Runs with PET-OMat-S in UPET 0.3.1 are used to pin down the strain along [010] under uniaxial stress at which the volume per atom of GaIn2N3 (Pm) equals 14.726 Å³, to within 0.020 Å³. Only -2.4, -1.2, 0, +1.2 and +2.4 % are on offer as run settings.

We begin at 0 %, which gives 14.561 Å³.

+2.4 % was chosen next because stretching a crystal usually gives it more volume and the last value was too low. It comes out at 14.722 Å³. This meets the target of 14.726 Å³ to within the tolerance, and the search ends.